For Si5GeC4 (P3m1), which pressure gives a mean nearest-neighbour distance of 1.899 Å within 0.002 Å? Calculations with PBEsol in the unnamed plane-wave code decide. Given: calculations can be carried out at 0, 4, 8 and 12 GPa and at no intermediate or further setting.

At 0 GPa, the first run gives 1.934 Å.

It is known that pressure usually brings the atoms closer together. With the value too high, the search moves to 8 GPa, which gives 1.910 Å.

The linear estimate is about 11.7 GPa, and the nearest setting available is 12 GPa. It gives 1.898 Å.

This is within the tolerance, and the search ends.